Finding the biaxial strain in the (110) plane at which LuNi2B2C (I4/mmm) reaches a given volume per atom

We want to find the biaxial strain in the (110) plane that brings the volume per atom of LuNi2B2C (I4/mmm) to 10.77 Å³, with a tolerance of 0.01 Å³, using PBE calculations in VASP. The setting cannot be varied freely here, because results can be obtained at -1, -0.5, 0, +0.5 and +1 % and at no other values.

A first calculation at 0 % yields 10.62 Å³. At this stage the value is too low. It is known that stretching a crystal usually gives it more volume, and so the setting +0.5 % should bring the value closer to the target. The run gives 10.69 Å³.

Drawing a straight line through the last two results, we expect the target near +1.07 %. We therefore run at +1 %, the closest setting available, and obtain 10.77 Å³. That is close enough to 10.77 Å³ to meet the tolerance, and the search is therefore finished.